Matching a desired band gap within crystals that contain oxygen

From a pool of 10 crystals that contain oxygen, one candidate at a time is calculated with PBE+D3(BJ) in VASP, with the goal of finding a band gap of 1.617 eV to within 0.100 eV. All structures had been optimised with PBE before the present calculations. Known values of the mean atomic mass for all candidates are summarised as follows.

```
candidate             mean atomic mass (u)
BaNa2SnO4 (P-6m2)                    45.75
NaAgO (half-Heusler)                 48.95
SrLi8CdB4O12 (P2/m)                  18.88
RbLuSO (R3m)                         77.12
BaHgSeO (Pm)                        108.22
AlInO3 (C2/m)                        37.96
BaSrLi8B4O12 (Cmmm)                  19.83
Si2GeSnO8 (C2)                       31.29
CaCu2O2 (I4_1/amd)                   39.83
SiGeO4 (P2_1/c)                      27.45
```

Among crystals that contain oxygen, previous calculations show that a higher mean atomic mass generally accompanies a smaller band gap. The selection is informed by this correlation.

The first candidate, AlInO3, gives a band gap of 2.341 eV. Since the result lies above the target, the next candidate should have a higher mean atomic mass. The choice is NaAgO (48.95 u), giving 0.000 eV. A straight line through the last two results places the target at a mean atomic mass of about 41.36 u. Of the remaining candidates, CaCu2O2 (39.83 u) comes closest and gives 1.570 eV. Agreement with 1.617 eV is achieved within the tolerance, identifying this crystal as the one sought.